## Tuning the volume per atom of NbW (CsCl type) by pressure

We want to find the pressure at which NbW (CsCl type) has a volume per atom of 16.21 Å³, to within 0.07 Å³. The calculations are done with PET-MAD-S 1.6 in UPET 0.3.1. No settings other than 0, 4, 8 and 16 GPa can be used for a run.

We start at 4 GPa and obtain 16.62 Å³. Known from physics: pressure lowers the volume per atom. With the current value too high, the search moves to 8 GPa and obtains 16.25 Å³. That is close enough to the target, and no further run is needed.